For BN (P-6m2), the band gap is to be brought to 3.227 eV, within 0.100 eV, by varying the share of B replaced by Al. Calculations with rVV10 in the unnamed plane-wave code supply the values. Only the settings 0, 25, 50, 75 and 100 % can be computed.

At 75 %, the starting point, the result is 1.905 eV. This is too low, and one run does not show which direction to take. A second run at 50 % gives 2.899 eV. The value moved toward the target without reaching it, so the search continues to 25 %. There the result is 3.297 eV. This meets the tolerance. The search is complete. By interpolation between the runs, the value of exactly 3.227 eV falls at about 29.4 %.